Using the unnamed code with PBEsol, several runs were made to find the pressure at which Al2GaInN4 (I-4) has a lattice parameter a of 4.527 Å, allowing a difference of 0.004 Å. Calculations can only be carried out at the following settings: 0, 2.5, 5, 7.5 and 10 GPa.

The value at 2.5 GPa, the first setting tried, is 4.544 Å. The current result is too high. From physics it is known that pressure usually shortens the lattice parameters. Following this, the next run used 5 GPa and gave 4.525 Å.

This result is close enough to the target of 4.527 Å, and the search stops after two runs. If the runs are interpolated, the setting for exactly 4.527 Å comes out as about 4.74 GPa.